For InS (P6_3/mmc), the band gap depends on the number of layers. The aim is a band gap of 1.98 eV, within 0.04 eV. We calculate it with PBE+D3(BJ) in SIESTA 5.4.2. Runs are possible at 1, 2, 3 and 4 layers, and at no other setting.

The search starts at 2 layers, which gives 1.49 eV. The value is below the target. The direction to move is not yet known, so we try 3 layers. The result is 1.25 eV. The direction was wrong. We reverse and try 1 layer, which yields 1.99 eV. This is within the tolerance. No further run is needed.